Target: a density of 3.705 g/cm³ (tolerance 0.010 g/cm³) for AlInP2 (R3m), adjusted through the biaxial strain in the (0001) plane. Method: PET-OMAD-S, UPET. The computed settings are restricted to -4.5, -3, -1.5 and 0 %.

The first run, at -4.5 %, gives 3.950 g/cm³.

It is known that stretching a crystal usually lowers its density. As the value so far is too high, the next run used -1.5 % and yielded 3.784 g/cm³.

From a straight line through the previous two runs, the target is expected at about -0.1 %. The next run was therefore made at 0 % and gives 3.707 g/cm³.

This is within the tolerance, and the search ends after three runs.